At which pressure does the density of TiAl2PbO6 (P4/mmm) reach 6.9 g/cm³, within 0.1 g/cm³? Calculations with PBE in VASP answer this. The available settings are 0, 2.5, 5 and 10 GPa, and no others.

Start at 0 GPa. The result is 6.5 g/cm³.
So far the value is too low. Since pressure raises the density, we move to 2.5 GPa. The result is 6.6 g/cm³.
A straight line through the last two runs reaches the target at about 10.0 GPa. The nearest available setting is 10 GPa. It gives 6.9 g/cm³.
This is within the tolerance of the target value. We stop here after three runs.